# Finding the strain along [0001] under uniaxial stress that gives CdSe (wurtzite) a chosen uniaxial stress

The aim here is to find the strain along [0001] under uniaxial stress at which CdSe (wurtzite) has a uniaxial stress of -1.126 GPa, within 0.200 GPa. The uniaxial stress was calculated with bond-order in LAMMPS 22 Jul 2025. Runs could be performed only at -3, -1.5, +1.5 and +3 %.

At -3 %, the first calculation yields -2.042 GPa. Our value is too low. We know that more stretching needs more tensile stress, so the next setting to try is -1.5 %, and it yields -1.005 GPa. That result lies within the tolerance, so the search stops after two runs.